Question: which of 10 crystals that contain iodine reaches a band gap of 1.5 eV, within 0.1 eV? Candidates are taken one by one and calculated with revPBE in GPAW. The crystal structures were relaxed beforehand with PBEsol, a different method from the one used for these values. We already have the mean atomic mass for all candidates, as listed here.

| candidate | structure | mean atomic mass (u) |
|---|---|---|
| LuCuBiI | P3m1 | 143.60 |
| TlBiI4 | Cmmm | 153.49 |
| Cd2As3I | C2/c | 96.08 |
| LuCuAsI | P3m1 | 110.08 |
| LuCuPI | P3m1 | 99.10 |
| LuCuIN | P3m1 | 94.86 |
| Ba2C2S2IN2Cl | Pm | 55.32 |
| LuCuSbI | P3m1 | 121.79 |
| BaCSIN | P2_1/m | 64.46 |
| SnH5CI3N2 | Amm2 | 45.37 |

The choice is guided by a trend seen earlier for crystals that contain iodine. Those with a higher mean atomic mass mostly show a smaller band gap.

For TlBiI4, the first candidate, the result is 0.8 eV. The result is too low. We move to a crystal with a lower mean atomic mass, LuCuBiI (143.60 u), which gives 0.0 eV. Contrary to the rule of thumb, LuCuBiI lands further from the target. The mean atomic mass is clearly not all that counts. We continue. Since the value lies below the target, we take LuCuPI, whose mean atomic mass is lower at 99.10 u. Its result is 1.5 eV. Since this lies within the tolerance, the search ends with this crystal.